The band gap of GaP (zinc blende) is calculated at several values of biaxial strain in the (001) plane with HSE06@PBE in GPAW, until it reaches 2.174 eV to within 0.040 eV. These calculations start from structures that had already been relaxed with PBE. Results can only be obtained for 0, +1.2, +2.4 and +3.6 %.

A first run at +1.2 % yields 2.104 eV. This is too low, and a single run does not show which way to move, so a second run is made at 0 %. It gives 2.300 eV. Neither 0 % nor +1.2 % gives a result within the tolerance, although the target, 2.174 eV, lies between them. The closer of the pair is +1.2 %, at 2.104 eV. Interpolating linearly between them gives an estimate of about +0.8 %.